### A target ionisation energy among films with (11-20) faces

An ionisation energy of 6.93 eV, within 0.09 eV, is the target for a search among 11 films with (11-20) faces. Each candidate is calculated in turn with r2SCAN in the unnamed code. The calculations were performed on structures relaxed in advance with LDA. For each candidate, the band gap has been obtained in earlier calculations. The values are as follows.

| candidate | crystal structure | film | band gap (eV) |
|---|---|---|---|
| MgSiO3(11-20) | R-3 | 4.7 Å | 4.635 |
| MgSnTeS(11-20) | R3m | 14.2 Å | 1.193 |
| SiGe3(11-20) | R3m | 11.8 Å, H-capped | 1.151 |
| Ga2AsP(11-20) | R3m | 3.9 Å | 1.939 |
| Al2InBSb4(11-20) | R3m | 4.2 Å | 1.497 |
| Si3Ge3Sn2C2(11-20) | R3m | 3.7 Å | 0.301 |
| Hg2AsI(11-20) | R3m | 8.9 Å | 1.545 |
| Zr2SN2(11-20) | P6_3/mmc | 5.4 Å | 1.731 |
| In4As3N(11-20) | R3m | 4.1 Å | 1.864 |
| MgSnN2(11-20) | R3m | 8.4 Å | 0.465 |
| In2S3(11-20) | R-3 | 12.9 Å | 1.555 |

Earlier results for films with (11-20) faces show that those with a larger band gap mostly have a higher ionisation energy. For films with (11-20) faces, this is used to guide the choice. Calculation of the first candidate, Si3Ge3Sn2C2(11-20), yields 4.70 eV. As the last value lies below the target, Ga2AsP(11-20), with a larger band gap of 1.939 eV, follows. It yields 5.59 eV. A linear estimate from the last two results places the target at a band gap near 4.405 eV. The closest remaining candidate is MgSiO3(11-20), at 4.635 eV, which yields 6.95 eV. This crystal is therefore the one sought, and the search ends after three runs.